## Picking a crystal by band gap from among crystals of space group P3m1 that contain nitrogen

Let's find a crystal among 10 crystals of space group P3m1 that contain nitrogen whose band gap is 3.3 eV, within 0.1 eV. We run VASP with HSEsol on one candidate at a time. Before any of this, the structures had already been relaxed with PBE.

The table below gives the mean atomic mass of each candidate, which we know in advance.

| candidate | mean atomic mass (u) |
|---|---|
| AlGa2SbN2 | 53 |
| YAlInN3 | 45 |
| ScAlIn2N4 | 45 |
| HgSnPN | 91 |
| ScGaN2 | 36 |
| MgSnN2 | 43 |
| GaSbN2 | 55 |
| ZnIn6GeN8 | 59 |
| CdSnSbN | 92 |
| Al2GaInN4 | 37 |

Earlier results for crystals of space group P3m1 that contain nitrogen show that those with a higher mean atomic mass mostly have a smaller band gap, and we use this to guide the choice. Starting with YAlInN3, the band gap is 2.6 eV. This is below the target. The next crystal is Al2GaInN4, whose mean atomic mass of 37 u is lower. It gives 2.3 eV. That went the wrong way: Al2GaInN4 took us away from the target. The mean atomic mass is only a rough guide. With the value below the target, ScGaN2 is tried next for its lower mean atomic mass of 36 u. The result is 3.3 eV. This result is close enough to 3.3 eV, which makes it the crystal we were after.